## What biaxial strain in the (001) plane gives MoSiGe (I4mm) the volume per atom we want?

The aim is to find the biaxial strain in the (001) plane that gives MoSiGe (I4mm) a volume per atom of 14.4 Å³, within 0.1 Å³. This is worked out with a series of calculations using PBEsol in VASP. Runs are possible at -0.75, 0, +0.75 and +1.5 %, and at no other settings.

A first calculation at 0 % yields 14.1 Å³. With the current value too low, we can use a simple physical fact. Stretching a crystal usually gives it more volume. Following this, the search moves to +0.75 % and obtains 14.2 Å³.

That step went the right way but not far enough, so the next run is at +1.5 %, further on. It gives 14.4 Å³. This is close enough to the target of 14.4 Å³, and the search stops.